**Screening films with (100) faces for a wanted ionisation energy**

Search over 12 films with (100) faces for an ionisation energy of 4.92 eV within 0.10 eV. Method: r2SCAN in VASP, one candidate per run. Known mean nearest-neighbour distances of the candidates, from earlier calculations:

```
candidate,crystal structure,film,mean nearest-neighbour distance (Å)
HfO2(100),P4_2/nmc,8.9 Å,2.04
Ga2InSbAs2(100),Imm2,8.4 Å,2.51
HfSnO4(100),Cmmm,13.5 Å,2.02
Cs2PdI6(100),I4/mmm,4.6 Å,2.97
HfSiO4(100),P-42_1m,4.5 Å,1.68
Li2GePbS4(100),I-42m,16.2 Å,2.37
ZrGeO4(100),Cmmm,6.5 Å,1.89
AlInP2(100),P-4m2,14.0 Å,2.42
CdSeO4(100),Pmn2_1,9.9 Å,1.75
Pb2SeS(100),P4/nmm,4.2 Å,2.77
La2BiN(100),P4/nmm,4.8 Å,2.48
SiO2(100),P4_12_12,10.1 Å,1.58
```

Guide: for films with (100) faces, earlier results show a lower ionisation energy mostly where the mean nearest-neighbour distance is larger. CdSeO4(100) comes first and yields 8.26 eV. Too high, hence Pb2SeS(100), with mean nearest-neighbour distance 2.77 Å, which is larger. It gives 4.97 eV. This is the crystal sought. The search took two runs.